At which biaxial strain in the (110) plane does the in-plane stress of ScAlN2 (P4/mmm) come to 3.57 GPa, within 0.80 GPa? I tried to answer this with LDA calculations in CP2K 2026.2. The settings available to me were limited to -1.6, -0.8, +0.8 and +1.6 %.

I started at +1.6 % and got 7.16 GPa. So far the value was too high. It is well established that more stretching needs more tensile stress, so the next setting to try was -0.8 %, and it gave -4.18 GPa. Drawing a straight line through the last two results, I expect the target near +0.84 %. I ran the closest available setting, +0.8 %, and got 3.76 GPa. Since this is within the tolerance, there was no need for another run.